The question is at which biaxial strain in the (11-20) plane the mean nearest-neighbour distance of LaGa2 (P6/mmm) reaches 2.681 Å, within 0.004 Å. I answered it with r2SCAN calculations in VASP 6.6.1. Keep in mind that runs are only possible at -3.6, -2.4, -1.2 and 0 %, so the answer has to be one of those settings.

First run: 0 %, giving 2.766 Å. As the value is too high and stretching a crystal usually moves its atoms apart, the search shifts to −1.2 %. That run gave 2.738 Å. A straight line through the last two runs hits the target at about −3.6 %. The nearest setting available is −3.6 %, which gives 2.681 Å. Good enough, as it's inside the tolerance, and the search ends there.